The aim is a volume per atom of 13.88 Å³ for Ni3PtGe4 (Pm), within 0.01 Å³, and the setting to vary is the biaxial strain in the (100) plane. Each run is a PBEsol calculation in Quantum ESPRESSO 7.5. For this question I work with the settings 0, +0.75, +1.5 and +2.25 % only, because those are the ones at which a run can be done.

Starting at +1.5 %, I find 14.09 Å³. Since the value is too high and stretching a crystal usually gives it more volume, I shift to +0.75 %. The result there is 13.99 Å³. A straight line through the last two runs reaches the target at about -0.07 %. The nearest setting available is 0 %, which gives 13.88 Å³. This is near enough to 13.88 Å³, and the search is finished.